Finding the thickness of a hydrogen-capped film with (110) faces at which Si (diamond) reached a chosen band gap

Using vdW-DF-cx in SIESTA 5.4.2, we searched for the thickness of a hydrogen-capped film with (110) faces at which the band gap of Si (diamond) came to 1.20 eV, within 0.03 eV. Because runs were possible at 5.8, 7.7, 9.6 and 11.5 Å only, the search was restricted to this set of settings.

The first run, at 9.6 Å, gave 1.06 eV. The value was below the target. Since one run could not show the direction, a second run was made at 11.5 Å, which gave 0.97 eV. The last step had moved the result away from the target, so the search turned to the other side. The run at 7.7 Å gave 1.22 eV. The result was within the tolerance, and the search ended here after three runs.